# Matching a target work function within films with (11-20) faces that contain carbon

This entry records a search among 10 films with (11-20) faces that contain carbon for a work function of 4.52 eV, within 0.04 eV. I run PBEsol in GPAW for one candidate at a time. For reference, here is the mean nearest-neighbour distance of every candidate from earlier calculations.

\begin{tabular}{lrrr}
\hline
candidate & crystal structure & film & mean nearest-neighbour distance (Å) \\
\hline
TiNbC2(11-20) & R-3m & 7.7 Å & 2.11 \\
TiMoC2(11-20) & R-3m & 9.1 Å & 2.09 \\
SiPbC2(11-20) & R3m & 5.1 Å & 1.86 \\
TaSiC2(11-20) & R3m & 4.8 Å & 1.89 \\
TaNbC(11-20) & P3m1 & 6.2 Å & 2.10 \\
Ga3InC3(11-20) & P-6m2 & 6.9 Å & 2.00 \\
Si2C(11-20) & P3m1 & 9.6 Å & 1.94 \\
KAgMo2C2(11-20) & P-6m2 & 9.3 Å & 2.20 \\
AlInTeC(11-20) & R3m & 5.4 Å & 2.22 \\
ZrHfC2(11-20) & R-3m & 8.2 Å & 2.24 \\
\hline
\end{tabular}

I rely on a trend seen in earlier results for films with (11-20) faces that contain carbon: those with a larger mean nearest-neighbour distance mostly have a smaller work function.

I start with Si2C(11-20), which gives 4.42 eV. The result is too low. Next is TaSiC2(11-20), whose mean nearest-neighbour distance is smaller at 1.89 Å, and it gives 4.54 eV. So this is the one, found after two runs.